At which biaxial strain in the (010) plane does CuAsS (Pnma) have a density of 5.05 g/cm³, within 0.01 g/cm³? The calculations below, done with PET-OMAD-S in UPET, answer this. The available settings for runs are -1, -0.5, 0, +0.5 and +1 %, and no others.

The first setting is 0 %. The result is 4.99 g/cm³. The value so far is too low. Since stretching a crystal usually lowers its density, the next run was −0.5 %, which gave 5.02 g/cm³.

A straight line through the last two runs reaches the target at about −1.00 %. The nearest available setting is −1 %, which gives 5.05 g/cm³. This meets the target of 5.05 g/cm³ within the tolerance, and the search stops after three runs.